Matching a target ionisation energy within films with (100) faces that contain selenium

The target is an ionisation energy of 5.54 eV, within 0.06 eV, among 11 films with (100) faces that contain selenium. We evaluate the candidates singly with HSEsol in VASP 6.6.1. A relaxation with PBEsol precedes these calculations and fixes the structures. From earlier calculations, the band gap of each candidate is known:

```
candidate	crystal structure	film	band gap (eV)
Zn3Hg3Te2Se4(100)	–	11 Å, Te at the surface	1.2
Ti4SeO7(100)	–	12 Å, Se at the surface	2.2
Zn3Hg3Se4S2(100)	–	11 Å, S at the surface	1.8
ZnHg2Te2Se(100)	Imm2	6.6 Å	1.5
Mg2Si2SeO5(100)	–	12 Å, Se at the surface	1.8
ZnHgSe2(100)	–	11 Å, Se at the surface	1.7
Sc2GeTe2Se2(100)	Imm2	8.4 Å	1.0
Pb4TeSe3(100)	C2/m	21.4 Å	0.9
Pb2SeS(100)	Pmn2_1	6.4 Å	0.9
Bi2SeO2(100)	I4/mmm	7.7 Å	2.1
Ag2Se(100)	P2_12_12_1	4.5 Å	2.1
```

Among films with (100) faces that contain selenium, a larger band gap mostly goes with a higher ionisation energy, according to earlier results. The search uses this to pick the next candidate.

The first candidate is Ag2Se(100), and its ionisation energy comes out as 6.12 eV. Too high. The next candidate, ZnHgSe2(100), has a smaller band gap (1.7 eV) and yields 6.07 eV. The result exceeds the target. We therefore pick ZnHg2Te2Se(100), whose band gap is smaller at 1.5 eV, and obtain 5.55 eV. That meets the target of 5.54 eV: ZnHg2Te2Se(100) gives 5.55 eV, after three runs in total.